We search 12 crystals that contain gallium for one with a bulk modulus of 149 GPa, within 6 GPa. Each candidate is calculated separately with PBEsol in Quantum ESPRESSO 7.5. For each candidate, the volume per atom is known from earlier calculations:

\begin{tabular}{lrr}
\hline
candidate & structure & volume per atom (Å³) \\
\hline
Ga2CoRu & P4/mmm & 12.43 \\
Sc2AlGaN4 & P4/mmm & 10.16 \\
ScAl2GaN4 & R-3m & 9.31 \\
Ga3BP2N2 & P-4m2 & 13.34 \\
Ga4SbAs2P & P-42m & 23.39 \\
GaAl3As4 & P-4m2 & 22.87 \\
ScAl2GaN4 & Pm & 11.59 \\
ScGaO3 & R32 & 10.61 \\
AlGa2SbP2 & Cm & 22.74 \\
Ga3NiRu2 & P-3m1 & 12.88 \\
LaGaO3 & cubic perovskite & 11.52 \\
MgZnGa4O8 & F-43m & 10.41 \\
\hline
\end{tabular}

In crystals that contain gallium, a lower bulk modulus mostly goes with a larger volume per atom, according to earlier results. This guides the search.

We calculate Ga2CoRu first and get 213 GPa. This is too high, so we pick a crystal with a larger volume per atom: Ga3BP2N2, at 13.34 Å³. It gives 146 GPa. This crystal is the one we were looking for.